At which pressure does the volume per atom of HfTa3O8 (R-3) come to 11.109 Å³, within 0.010 Å³? Calculations with SevenNet-0 in SevenNet 0.13.0 are used to answer this. Only the following settings can be computed: 0, 1.5, 3 and 4.5 GPa.

A first run at 0 GPa yields 11.272 Å³. The last result is too high. Given that pressure lowers the volume per atom, the search moves to 3 GPa. This setting yields 11.135 Å³. The change was in the right direction but too small. A run further on, at 4.5 GPa, gives 11.068 Å³. No setting meets the target. 3 GPa and 4.5 GPa are neighbouring settings whose results bracket 11.109 Å³, but neither lies within the tolerance. The closer one is 3 GPa, with 11.135 Å³. A straight line between the two results reaches 11.109 Å³ at about 3.6 GPa.